This section determines the strain along [010] under uniaxial stress for which CoWSi (Amm2) has a volume per atom of 12.412 Å³, with a tolerance of 0.010 Å³. The calculations were done with Quantum ESPRESSO at the PBE level. Permitted settings for the runs: -1.6, -0.8, 0, +0.8 and +1.6 %.

The search starts at 0 %, with a result of 12.358 Å³. Given that the present value is too low and that stretching a crystal usually gives it more volume, the appropriate next setting is +1.6 %. It gives 12.466 Å³. The linear estimate is +0.80 %. The next run is therefore at +0.8 %, and it gives 12.412 Å³. This is within the tolerance, and the search ends.